Runs with r2SCAN+D3(BJ) in VASP 6.6.1 were used to locate the pressure at which the band gap of MgH2O2 (P-3m1) equals 5.660 eV to within 0.030 eV. Calculations can only be done at 0, 1.5, 3 and 6 GPa.

Starting at 0 GPa, the result is 5.371 eV.

The first result, taken at the outermost setting, was under the target. The search can only move one way from there, so 3 GPa followed, giving 5.654 eV. That meets the target within the tolerance, and the search ends there.